The aim of this search is to find the biaxial strain in the (10-10) plane at which the volume per atom of Nb2CN (R-3m) reaches 11.196 Å³, within 0.020 Å³. Each setting is checked by a calculation with PET-OMat-S in UPET. No runs can be made between the listed settings, which are -1, 0, +1 and +2 %.

The first run, at 0 %, gives 11.322 Å³. The value obtained so far is too high. Because stretching a crystal usually gives it more volume, the search moves to -1 %, which gives 11.189 Å³. The value is close enough to the target, and the workflow ends the search at this point. If the results are interpolated, exactly 11.196 Å³ corresponds to a setting of about -0.95 %.